Among 15 crystals of space group I-42d, we search for one whose band gap is 1.5 eV within 0.1 eV. The candidates are calculated one by one with r2SCAN+rVV10, using the unnamed code.

Below are the candidates together with their known mean atomic mass.

```
candidate	mean atomic mass (u)
MgSiAs2	51
LiGaS2	35
InAgSe2	95
ScAlN2	25
AgPN2	42
MgSiP2	29
MgCdTe2	98
CuPN2	31
LiYS2	40
LiAlS2	25
MgGeAs2	62
LiInS2	46
NaPN2	20
HgZnTe2	130
MgZnTe2	86
```

In crystals of space group I-42d, as earlier results show, the band gap mostly decreases as the mean atomic mass becomes higher. This served as our guide in the search.

The first candidate is ScAlN2, and its band gap comes out as 3.1 eV. Too high, so we move to a higher mean atomic mass. The candidate MgGeAs2 has 62 u and gives 1.3 eV. The next candidate is chosen with a straight line through the last two results, which meets the target at a mean atomic mass of about 58 u. This is closest to MgSiAs2 (51 u), which gives 1.4 eV. This is the crystal we were looking for, so the search ends here.